Goal: find the strain along [0001] under uniaxial stress at which the volume per atom of Ga2PN (P3m1) reaches 15.761 Å³, within 0.020 Å³. Calculations with r2SCAN in the unnamed plane-wave code are used to answer this. Available settings for the runs: -1.2, 0, +1.2 and +2.4 %, and no others.

Starting point +1.2 % yields 15.714 Å³.

Result too low at this point. It is known that stretching a crystal usually gives it more volume. Following that, +2.4 % was tried and gave 15.829 Å³. Outcome: nothing within tolerance. Results for the neighbouring settings +1.2 % and +2.4 % lie on either side of 15.761 Å³. +1.2 % comes closest with 15.714 Å³, and a straight line between the two reaches the target at about +1.7 %.